The question is which of 8 crystals of space group Pm-3m that contain hydrogen has a band gap of 1.466 eV, within 0.100 eV. I calculated the band gap one candidate at a time with PBE in FLEUR MaX-R8.1. Before these calculations, the geometries had already been relaxed with PBEsol.

The mean atomic mass is already known for every candidate, as listed below.

| candidate | mean atomic mass (u) |
|---|---|
| Lu3TiH8 | 48 |
| LuTi3H8 | 27 |
| NaLi3H4 | 6 |
| Mg3H3N | 13 |
| Mg3BiH3 | 41 |
| Mg3SbH3 | 28 |
| Na3LiH4 | 10 |
| Mg3AsH3 | 22 |

For crystals of space group Pm-3m that contain hydrogen, earlier results show that those with a higher mean atomic mass mostly have a smaller band gap, so I used that to guide the choice.

The first candidate is Na3LiH4, and its band gap comes out as 3.571 eV.

With the value too high, the next candidate is Mg3SbH3, with a higher mean atomic mass (28 u). It yields 1.427 eV.

This is the one, and the search ends here.